Using PET-OMat-S in UPET 0.3.1, we looked for the biaxial strain in the (001) plane at which the volume per atom of FeCoSiGe (P2_1) comes to 11.800 Å³, allowing a deviation of 0.010 Å³. The available runs are restricted to 0, +0.5, +1 and +1.5 %, and intermediate settings were not computed.

Starting at 0 %, we obtain 11.731 Å³.

So far the result is too low. Because stretching a crystal usually gives it more volume, the search continued with +1 % and obtained 11.865 Å³.

A linear estimate from the last two runs points to about +0.51 %. We used +0.5 %, as near to this as possible, and found 11.796 Å³.

The target, 11.800 Å³, is thus reached within the tolerance after three runs, and the search ends.